Sought is the biaxial strain in the (0001) plane at which ZrSiC2 (R3m) has a mean nearest-neighbour distance of 1.983 Å, within 0.001 Å. Calculations with PBEsol in VASP 6.6.1 are used. Calculations can be carried out only at 0, +1.2, +2.4 and +3.6 %.

The first run, at 0 %, gives 1.971 Å. It is known that stretching a crystal usually moves its atoms apart. With the current value too low, +2.4 % was therefore chosen next, and 1.984 Å was obtained. With this, 1.983 Å is matched within the tolerance after two runs, and the search is closed.